**Finding the pressure at which YScAlN3 (Amm2) attains a chosen lattice parameter b**

The aim here is to find at which pressure the lattice parameter b of YScAlN3 (Amm2) comes to 4.508 Å, within 0.004 Å. I answer this with PBEsol calculations in GPAW. Calculations can be carried out only at the following settings: 0, 4, 8 and 12 GPa.

The initial calculation at 0 GPa resulted in 4.536 Å. The value obtained so far was too high. Since pressure usually shortens the lattice parameters, I chose 4 GPa as the next setting, which gave 4.508 Å. This lies within the tolerance around the target of 4.508 Å, so I ended the search after two runs.